Screening films with (110) faces that contain oxygen by ionisation energy

The task is to pick from 12 films with (110) faces that contain oxygen the one whose ionisation energy is 6.492 eV, to within 0.100 eV. Each candidate in turn is calculated with PBE0@PBE, using GPAW 26.7.0. PBE was used for the relaxation that preceded these calculations.

Earlier calculations give the band gap of each candidate:

```json
[
  {"candidate": "TaAlO4(110)", "crystal structure": "C2/m", "film": "10.9 Å", "band gap (eV)": 6.391},
  {"candidate": "Mg2SO(110)", "crystal structure": "P4/mmm", "film": "9.7 Å", "band gap (eV)": 5.172},
  {"candidate": "NbBO4(110)", "crystal structure": "I4_1/amd", "film": "8.9 Å", "band gap (eV)": 5.368},
  {"candidate": "Al2O3(110)", "crystal structure": "C2/m", "film": "8.6 Å", "band gap (eV)": 5.688},
  {"candidate": "Zn3SO2(110)", "crystal structure": "Cmc2_1", "film": "10.4 Å", "band gap (eV)": 3.795},
  {"candidate": "SrCO3(110)", "crystal structure": "Pnma", "film": "5.6 Å", "band gap (eV)": 5.999},
  {"candidate": "Y2Si2O7(110)", "crystal structure": "C2/m", "film": "10.8 Å", "band gap (eV)": 6.626},
  {"candidate": "ZnO(110)", "crystal structure": "zinc blende", "film": "6.5 Å", "band gap (eV)": 3.701},
  {"candidate": "MgO(110)", "crystal structure": "rock salt", "film": "6.0 Å", "band gap (eV)": 4.278},
  {"candidate": "Na2HgO2(110)", "crystal structure": "I4/mmm", "film": "4.9 Å", "band gap (eV)": 4.333},
  {"candidate": "HfSiO4(110)", "crystal structure": "I4_1/amd", "film": "11.7 Å", "band gap (eV)": 7.042},
  {"candidate": "CaO(110)", "crystal structure": "rock salt", "film": "3.4 Å", "band gap (eV)": 4.428}
]
```

Earlier results for films with (110) faces that contain oxygen link the two properties: a larger band gap usually means a higher ionisation energy. We use this to choose.

HfSiO4(110) is tried first. Its ionisation energy is 9.572 eV.

Since the value is too high, the next candidate has a smaller band gap. That is MgO(110), with 4.278 eV. Its result is 6.477 eV.

This crystal fits. No further candidate is needed.